The question here is at which biaxial strain in the (0001) plane the minimum direct gap of Li2TaNbO6 (R-3) reaches 5.256 eV, within 0.010 eV. We answer it with PBE0@PBE calculations in GPAW. Before these calculations, the crystal structures had been relaxed with PBE. Only the following settings are available for runs: 0, +1.2, +2.4 and +3.6 %.

Running at 0 % first, we obtain 5.500 eV. With the first run at the end of the range already too high, every remaining candidate lies on one side. The workflow picks +2.4 % and obtains 5.363 eV.

Going by a straight line through the two latest results, the target should be at roughly +4.3 %. So we take +3.6 %, the nearest available, and obtain 5.256 eV. Since the value is within the tolerance, the workflow stops at this point.